Task: tune the pressure until Ca3BiN (Pm-3m) has a density of 5.10 g/cm³, within 0.01 g/cm³. All runs are PET-OMAD-S in UPET. The available settings are limited to 0, 0.5, 1 and 2 GPa, and the answer must be sought among these.

First run at 0.5 GPa: 5.06 g/cm³. 2 GPa is the next setting to try, since the current value is too low and pressure raises the density. It comes out at 5.18 g/cm³. Going by a linear estimate, about 1.00 GPa. The nearest setting is 1 GPa, giving 5.10 g/cm³. This falls within the tolerance of the target, and the search ends after three runs.

To keep track, the runs just described are listed here in the order they were made.

```
pressure (GPa),density (g/cm³)
0.5,5.06
2,5.18
1,5.10
```